Selecting from crystals of three elements by Young's modulus

Question: which of 14 crystals of three elements has a Young's modulus of 107 GPa, within 9 GPa? The Young's modulus is calculated for one candidate at a time with MACE-MPA-0 in MACE 0.3.16. Volume per atom of each candidate, from earlier calculations:

\begin{tabular}{lrr}
\hline
candidate & structure & volume per atom (Å³) \\
\hline
Ga2SiSe & I-42d & 23.6 \\
Co2NiCu & P4/mmm & 11.2 \\
Co2NiCu & I4/mmm & 11.2 \\
YAg3Si2 & P6/mmm & 19.1 \\
ZrV3N4 & Pm-3m & 9.7 \\
Ca4Mg7Zn & Amm2 & 27.3 \\
Ni3Sn2Sb2 & C2/m & 18.7 \\
NiWSi2 & P4/mmm & 12.8 \\
Nb4C3N & Fmm2 & 11.6 \\
GePb3C2 & Cm & 22.7 \\
TiAlN2 & Pmmn & 9.1 \\
TiIr2W & P4/mmm & 14.9 \\
Sc3In2N5 & I4/mmm & 12.1 \\
CoRuH3 & Cmcm & 6.8 \\
\hline
\end{tabular}

For crystals of three elements, volume per atom and Young's modulus have mostly moved in opposite directions in earlier results: a larger volume per atom, a lower Young's modulus. Candidates are picked accordingly.

Run 1: Co2NiCu (I4/mmm). Result 241 GPa.

Since the value is above the target, YAg3Si2 follows, with its larger volume per atom of 19.1 Å³. It gives 89 GPa.

Linear estimate from the last two results: volume per atom about 18.2 Å³. Closest remaining candidate Ni3Sn2Sb2 (18.7 Å³) gives 108 GPa.

This crystal meets the target within tolerance, found after three runs. End of search.